I want to know at which biaxial strain in the (0001) plane the density of AlGaAsP (P3m1) reaches 3.84 g/cm³, within 0.01 g/cm³. I answer this with PET-OMat-S calculations in UPET 0.3.1. The available runs cover -1, -0.5, 0, +0.5 and +1 % and nothing in between.

My first calculation is at 0 %. It gives 3.78 g/cm³.

With the value too low, I used what is known from physics: stretching a crystal usually lowers its density. That pointed me to -0.5 %, and the run gave 3.81 g/cm³.

A straight line through the last two runs reaches the target at about -1.00 %. The nearest setting available is -1 %, which gives 3.84 g/cm³.

That is close enough, so no further runs were needed.